The target is a density of states near the Fermi level of 1.3 states/eV per atom within 0.1 states/eV per atom. Candidates are 16 crystals that contain rhodium, calculated successively with PBE in CP2K. The underlying crystal structures were obtained by relaxation with PBEsol.

For guidance, the mean atomic mass of each candidate is listed:

```
candidate     structure  mean atomic mass (u)
AgRh               Cmmm                 105.4
BaSrRh2O6        P4/mmm                  52.7
Cu2AgRh            P3m1                  84.5
Cu6RhIr           P-6m2                  84.6
TiRh3        Cu3Au type                  89.1
RhWS2O2            Cmmm                  63.8
Cu2PtRh             R3m                 106.3
BaRh2       cubic Laves                 114.4
Rh3Si2            P-3m1                  73.0
MgRhGe3            I4mm                  69.0
TiNbAl2Rh4         Pmm2                  75.8
TaVRh2           P4/mmm                 109.4
CrRhS2O2           Cmmm                  41.8
PtRh3              Imm2                 126.0
TiAlCoRh           P4mm                  59.2
Nb2GaRh            Pmmm                  89.6
```

For crystals that contain rhodium, earlier results link a higher mean atomic mass mostly to a higher density of states near the Fermi level. This guides the selection.

We start with Cu2AgRh, whose density of states near the Fermi level comes out as 0.8 states/eV per atom. To raise the result, the next candidate has a higher mean atomic mass: BaRh2 at 114.4 u, yielding 1.3 states/eV per atom. With this result, the crystal matching 1.3 states/eV per atom is found.